The question is which share of Sr replaced by Ca brings the lattice parameter b of SrSi2 (I4_1/amd) to 6.13 Å, within 0.01 Å. Calculations with r2SCAN in VASP 6.6.1 answer it. The set of possible settings is limited to 0, 25, 50, 75 and 100 %.

First setting: 100 %. Result: 6.06 Å. The first setting lay at the edge of the range. The resulting value was too low. The search could only continue in one direction. It continued with 75 %. The value there is 6.13 Å. This run, at 75 %, hits the target with 6.13 Å.